Which of these 10 crystals with the rock-salt structure has an effective electron mass of 0.21 mₑ, within 0.01 mₑ? I calculated the effective electron mass with TASK in GPAW, one candidate at a time. I used structures that had already been relaxed with PBEsol.

I collected the minimum direct gap of the candidates from earlier calculations in this table:

| candidate | minimum direct gap (eV) |
|---|---|
| LiF | 12.902 |
| BaSe | 3.551 |
| PbS | 1.260 |
| KF | 10.075 |
| CsF | 7.997 |
| MgS | 6.539 |
| NaF | 10.351 |
| SrS | 4.407 |
| CaSe | 4.310 |
| RbF | 9.422 |

In earlier results for crystals with the rock-salt structure, the effective electron mass is mostly larger when the minimum direct gap is larger. This trend guides the choice.

I began with BaSe and got 0.41 mₑ.

To bring the value down I chose PbS, with a smaller minimum direct gap (1.260 eV). It gives 0.21 mₑ.

That is close enough to 0.21 mₑ, so the search ends with this crystal.